# Finding the biaxial strain in the (001) plane that gives LaHO2 (P2_1/m) a chosen band gap

Using r2SCAN in VASP, we search for the biaxial strain in the (001) plane at which the band gap of LaHO2 (P2_1/m) comes to 4.453 eV, allowing a deviation of 0.005 eV. The setting must come from the list -4.5, -3, -1.5 and 0 %, as these are the only values at which a run is possible.

A first calculation at 0 % returns 4.394 eV.

An extreme setting starts the search, and its result falls short of the target. This leaves candidates on one side only. Among them, −1.5 % comes next and gives 4.450 eV.

The result is close enough to the target of 4.453 eV, so no further run is needed.